Searching over the share of Te replaced by S for a target lattice parameter b in Cd4TeSe3 (Cm)

We wish to determine the share of Te replaced by S that brings the lattice parameter b of Cd4TeSe3 (Cm) to 4.38 Å, to within 0.01 Å. The calculations are made in UPET 0.3.1 with PET-OMat-S. The available settings are limited to 0, 33.3, 66.7 and 100 %, and the answer must be sought among these.

To begin with, we try 0 %, and the result is 4.47 Å. Since the first run sat at the edge of the available settings and its value was too high, the remaining settings all lie on one side. Of these, 66.7 % is tried next and gives 4.38 Å. Since this value is close enough to the target of 4.38 Å, the search is complete. It took two runs.